For Ga2In4As3P3 (Cm), I searched for the biaxial strain in the (001) plane that sets its minimum direct gap to 0.998 eV, within 0.005 eV, using HSE06@PBE in GPAW. All structures were first relaxed with PBEsol, and the calculations start from those. I could only run the calculations at -1.5, -1, -0.5 and 0 %, so the answer has to come from those settings.

My first run, at 0 %, gives 0.925 eV.

Because I had started at an extreme setting and fallen short, there was only one direction left to go. I moved to −0.5 % and obtained 0.999 eV.

That result lies within the tolerance, so two runs were all it took.